## Searching over biaxial strain in the (001) plane for a target density in RbTl5BrCl5 (Pmmm)

At which biaxial strain in the (001) plane does the density of RbTl5BrCl5 (Pmmm) come to 5.30 g/cm³, within 0.01 g/cm³? I answered this with PET-OMat-S calculations in UPET. The settings are limited to -2.4, -1.6, -0.8 and 0 %, so any run has to use one of them.

My first run was at 0 %. It gave 5.25 g/cm³. At this point the result was too low. It is known that stretching a crystal usually lowers its density, and that told me which side to search on. The next setting was -0.8 %, with a result of 5.30 g/cm³. Since this lies within the tolerance, no further runs were needed. The search took two runs in total.